Aim: the biaxial strain in the (0001) plane that brings the volume per atom of TaCd2BiO6 (R-3) to 13.93 Å³, within 0.02 Å³. Method: PBE in VASP. The protocol allows runs at -3, -2, -1 and 0 % and at no other settings.

The first run, at -3 %, gives 13.82 Å³.

So far the value is too low. It is known that stretching a crystal usually gives it more volume. I therefore choose -2 % as the next setting and obtain 13.94 Å³.

This is within the tolerance, so I stop here.